The aim is a minimum direct gap of 5.99 eV for NaF (rock salt), within 0.01 eV. The biaxial strain in the (111) plane required is searched for with PBE in Quantum ESPRESSO 7.5. No settings other than -0.75, 0, +0.75 and +1.5 % were considered in the runs.

The search is started at 0 %, which gives 6.14 eV. Too high a value is obtained, so a second run is made at +0.75 % to establish the direction. The result is 6.07 eV. A linear estimate from the last two runs places the target at about +1.61 %, so the nearest available setting, +1.5 %, is used. It gives 5.99 eV. The target is thus met within the tolerance after three runs.